### A crystal with a chosen density among crystals of two elements

Using PBE in VASP, we calculate the density of 12 crystals of two elements one after another until one reaches 3.572 g/cm³ within 0.200 g/cm³.

The table below lists the mean atomic mass of each candidate, which is known beforehand.

<table>
<tr><th>candidate</th><th>mean atomic mass (u)</th></tr>
<tr><td>Al6W (P6/mmm)</td><td>49.39</td></tr>
<tr><td>Sb2Se3 (P4/mbm)</td><td>96.09</td></tr>
<tr><td>BAs5 (Cmmm)</td><td>64.24</td></tr>
<tr><td>Sr2Y (P6/mmm)</td><td>88.05</td></tr>
<tr><td>Cd4Se3 (P-3m1)</td><td>98.08</td></tr>
<tr><td>Be2Se (antifluorite)</td><td>32.33</td></tr>
<tr><td>Zr2Cl (P4/mmm)</td><td>72.63</td></tr>
<tr><td>SiPb (wurtzite)</td><td>117.64</td></tr>
<tr><td>Pd3S2 (P-3m1)</td><td>76.68</td></tr>
<tr><td>Ga3Mo (I4/mmm)</td><td>76.28</td></tr>
<tr><td>Be2Te (R3m)</td><td>48.54</td></tr>
<tr><td>Ge2Sb3 (P-3m1)</td><td>102.11</td></tr>
</table>

For crystals of two elements, earlier results link a higher mean atomic mass to a higher density in most cases, which directs the search. We start with Cd4Se3, whose density comes out at 6.276 g/cm³. To bring the value down, we select BAs5, whose mean atomic mass of 64.24 u is lower, and obtain 4.991 g/cm³. This is too high, so we turn to a crystal with a lower mean atomic mass: Be2Te, with 48.54 u, gives 4.806 g/cm³. The value exceeds the target, and we choose Be2Se, whose mean atomic mass is lower at 32.33 u. It gives 3.489 g/cm³. With this result, the search finds the crystal that matches the target of 3.572 g/cm³.